### Matching a desired defect formation energy within a set of cadmium vacancies

In this example we ask which of 14 cadmium vacancies has a defect formation energy of 1.7 eV, within 0.1 eV. The defect formation energy is calculated for one candidate at a time, using PET-OMat-S+D3(BJ) in UPET. Earlier calculations have already given the outward shift of the neighbours of every candidate. These values are collected in the following table.

```
candidate    crystal structure                                                               defect  mean outward shift of neighbours (Å)
Cd3HgTe2Se2               P3m1                           Cd vacancy (site 3 of 3), cell of 31 atoms                                  -0.2
Ga2CdSe4                   I-4  Cd vacancy, +3% biaxial strain in the (001) plane, cell of 34 atoms                                  -0.3
ZnCd4TeSe4                 R3m                           Cd vacancy (site 1 of 4), cell of 29 atoms                                  -0.4
Cd4TeSeS2                  R3m                  Cd vacancy (next to 1 S and 3 Se), cell of 31 atoms                                  -0.3
Zn3CdS4                   P3m1                                         Cd vacancy, cell of 31 atoms                                  -0.2
MgZn4Cd3O8                P3m1                                         Cd vacancy, cell of 31 atoms                                   0.0
Zn2Cd2SeS3                P3m1                           Cd vacancy (site 2 of 2), cell of 31 atoms                                  -0.1
Cd6Se5S                     Cm                           Cd vacancy (site 2 of 6), cell of 23 atoms                                  -0.2
Cd5HgS6                     Cm                           Cd vacancy (site 3 of 5), cell of 23 atoms                                  -0.1
CdAs2                   I4_122                                         Cd vacancy, cell of 23 atoms                                  -0.1
CdHg3Te4                 P-43m                                         Cd vacancy, cell of 31 atoms                                  -0.4
MgZn2CdS4                 P3m1                                         Cd vacancy, cell of 31 atoms                                  -0.2
MgZnCdO3                  P3m1                           Cd vacancy (site 1 of 2), cell of 35 atoms                                   0.1
CsCdF3        cubic perovskite                                         Cd vacancy, cell of 39 atoms                                   0.2
```

Among cadmium vacancies, a larger outward shift of the neighbours has mostly gone together with a higher defect formation energy in earlier results. This helps us decide which candidate to try next. A first calculation is made for the Cd vacancy in Zn3CdS4. The result is 3.3 eV. We are above the target, so we look for a smaller outward shift of the neighbours. The choice falls on the Cd vacancy in ZnCd4TeSe4, with -0.4 Å, which gives 1.7 eV. This crystal meets the target within the tolerance, which concludes the search.